This section follows a search for the pressure that gives GaHgSe2 (I4/mcm) a change in volume per atom of -5.076 %, within 0.500 %, the change in volume per atom being calculated with r2SCAN in GPAW. Runs are possible at no settings other than 2, 4, 6 and 8 GPa, so the question can be answered only to within the spacing of this set.

The search opens with a run at 8 GPa, which gives -15.164 %. The search began at an end of the available settings, where the result proved too low. With every remaining option on the opposite side, the natural next step was 4 GPa, and it produced -9.291 %. On a linear estimate based on the last two runs the target lies at roughly 1.1 GPa. Of the settings available, 2 GPa comes closest, and there the result is -5.420 %. With this value inside the tolerance, the search comes to an end.

The table below summarises the full sequence of runs just described, from the first to the last.

| pressure (GPa) | change in volume (%) |
|---|---|
| 8 | -15.164 |
| 4 | -9.291 |
| 2 | -5.420 |